Search over 11 crystals that contain bromine for a volume per atom of 36.7 Å³, within 0.3 Å³. Method: r2SCAN. Program: VASP. One candidate per run.

The table lists the mean atomic mass of all candidates, known beforehand.

| candidate | structure | mean atomic mass (u) |
|---|---|---|
| Cs2Sn2BrCl5 | I4/mmm | 76 |
| RbSe3Br | R3m | 80 |
| Ca4I5Br3 | Cm | 86 |
| Cs2SeBr6 | Fm-3m | 92 |
| Na3BrCl2 | I4/mmm | 37 |
| Rb6IBr5 | C2/m | 87 |
| Cs2SnBr2Cl4 | I4/mmm | 76 |
| ZnBe2Br6 | C222 | 63 |
| NaBBr4 | Cmcm | 59 |
| Ca2PBr | P-6m2 | 48 |
| KSnPBr2 | P-6m2 | 70 |

Earlier results for crystals that contain bromine show that a higher mean atomic mass mostly goes with a larger volume per atom. This guides the choice.

The search starts with Cs2Sn2BrCl5. The result is 35.2 Å³. Below the target. A higher mean atomic mass is needed, so RbSe3Br comes next, with 80 u. Its result is 36.6 Å³. That matches 36.7 Å³. Search done after two runs.